**On the biaxial strain in the (001) plane required for a chosen mean nearest-neighbour distance in Ga3AlN4 (P-43m)**

The task is to determine the biaxial strain in the (001) plane that brings the mean nearest-neighbour distance of Ga3AlN4 (P-43m) to 1.903 Å ± 0.001 Å, by calculations with PBEsol in VASP 6.6.1. The accessible settings are limited to -2, -1, 0, +1 and +2 %.

The first run, at 0 %, gives 1.915 Å.

It is established that stretching a crystal usually moves its atoms apart. With the value so far too high, the search continues at −1 %. The result is 1.909 Å.

A linear estimate from the last two results puts the target near −2.0 %. The closest setting available, −2 %, gives 1.903 Å.

The target was 1.903 Å. This result is within the tolerance, so no further run is needed.